The aim is to find which of 10 crystals that contain scandium has a formation energy of -1.042 eV/atom to within 0.090 eV/atom. Candidates are taken one at a time and calculated with PBE in VASP. For each candidate, the mean nearest-neighbour distance from earlier calculations is listed here.

```
candidate     structure  mean nearest-neighbour distance (Å)
ScGaO3              R-3                                1.991
Sc5InN6            C2/m                                2.244
Y2ScAsN4           Pmm2                                2.212
ScGa2Ru         Heusler                                2.732
Sc2CrFeO6            R3                                1.986
ScGaO3               Cm                                1.965
CuScO2             R-3m                                1.918
La2LuScO6          P3m1                                2.247
ScHgGe     half-Heusler                                2.832
YScGaN3            Pmmm                                2.248
```

To choose among the candidates, we relied on a trend seen in earlier results for crystals that contain scandium: a larger mean nearest-neighbour distance mostly comes with a higher formation energy. For ScGaO3 (R-3), the first candidate, the calculated formation energy is -2.643 eV/atom. Too low, so we move to a larger mean nearest-neighbour distance. The candidate YScGaN3 has 2.248 Å and gives -1.087 eV/atom. Since this crystal meets the target, we stop here.